Which of 15 crystals that contain arsenic has a density of 5.03 g/cm³, within 0.10 g/cm³? To answer this, the density is calculated for one candidate at a time with PET-MAD-S 1.6+D3(BJ) in UPET 0.3.1. Listed below is the mean atomic mass of each candidate, known before the search.

| candidate | structure | mean atomic mass (u) |
|---|---|---|
| SrPbAsBr | Pmm2 | 112.4 |
| B4As3N | Pmm2 | 35.3 |
| In6SbAs5 | P3m1 | 98.8 |
| Al4AsP3 | Amm2 | 34.5 |
| In5As3P2 | R3m | 86.1 |
| In2SbAs | P-4m2 | 106.6 |
| Ga3In3Sb2As2P2 | Pmn2_1 | 84.1 |
| SbAsSeSI2 | P2_1 | 93.6 |
| AuAsF4 | Cmmm | 58.0 |
| Al2GaAsP2 | P3m1 | 43.4 |
| SrCa2AsN | P4/mmm | 51.3 |
| Zn4Ge2SnPbAs8 | C2 | 83.3 |
| Ga5SbAs2P2 | R3m | 68.2 |
| Al3Ga4As7 | R3m | 63.2 |
| Al4As3P | P-43m | 45.5 |

Guided by earlier results for crystals that contain arsenic, in which a higher mean atomic mass mostly came with a higher density, the search picks its candidates accordingly.

First in line is SbAsSeSI2. Its calculated density is 5.16 g/cm³.

This is too high, so a crystal with a lower mean atomic mass comes next: Ga3In3Sb2As2P2, whose mean atomic mass is 84.1 u. It gives 5.34 g/cm³.

Contrary to the rule of thumb, Ga3In3Sb2As2P2 gives a value further from the target, which shows that the mean atomic mass is not the only factor. Further candidates are calculated. Because the last result is too high, Zn4Ge2SnPbAs8 is chosen next for its lower mean atomic mass, 83.3 u. It yields 5.81 g/cm³.

With Zn4Ge2SnPbAs8, the value moves away from the target despite the rule of thumb, so the mean atomic mass cannot be all that counts. The search proceeds. A lower mean atomic mass is needed after this high result, and Al3Ga4As7, at 63.2 u, is calculated next, giving 4.66 g/cm³.

A linear estimate puts the target at a mean atomic mass of about 69.7 u. Of the remaining crystals, Ga5SbAs2P2 is nearest, at 68.2 u, and it yields 5.03 g/cm³.

In total five runs were needed to find the crystal that was looked for.